This entry looks for the biaxial strain in the (100) plane at which Sr2SnO4 (I4/mmm) has a mean nearest-neighbour distance of 2.1423 Å, within 0.0020 Å. The runs use PBEsol in GPAW 26.7.0. Only -2, -1, 0, +1 and +2 % can be used as settings.

Starting at 0 % gives a value of 2.1381 Å.
So far the result is too low. Since stretching a crystal usually moves its atoms apart, the search moves to +2 %. The value there is 2.1620 Å.
Between 0 % and +2 % the value crosses the target. +1 % is chosen from that interval. The result there is 2.1498 Å.
Between 0 % and +1 % there is no further setting. The target of 2.1423 Å lies between their two results. Each misses it by more than the tolerance. The closer is 0 %, giving 2.1381 Å. A linear estimate places the target near +0.4 %.

The complete set of runs is tabulated here in sequence.

```json
[
  {"strain (%)": 0, "mean nearest-neighbour distance (Å)": 2.1381},
  {"strain (%)": 2, "mean nearest-neighbour distance (Å)": 2.1620},
  {"strain (%)": 1, "mean nearest-neighbour distance (Å)": 2.1498}
]
```